To find the biaxial strain in the (0001) plane that brings the maximum zone-centre phonon frequency without LO shift of ZnGeN2 (R-3m) to 699.01 cm⁻¹ (tolerance 2.00 cm⁻¹), we ran a series of PET-MAD-S 1.6+D3(BJ) calculations in UPET 0.3.1. Only the settings -3.6, -2.4, -1.2 and 0 % are accessible in the present set of runs.

Starting from 0 %, we obtain 683.71 cm⁻¹. -2.4 % was tried next, because the first run, made at the end of the range of settings, gave a value that was too low and left candidates on one side only. It gave 714.86 cm⁻¹. Linear estimation from the last two results places the target near -1.2 %, so we ran -1.2 %, which yields 698.94 cm⁻¹. This lies within the tolerance, and the search for 699.01 cm⁻¹ ended after three runs.

For completeness, the table below gives every run described above in chronological order.

| strain (%) | max. phonon at Γ, no LO shift (cm⁻¹) |
|---|---|
| 0 | 683.71 |
| -2.4 | 714.86 |
| -1.2 | 698.94 |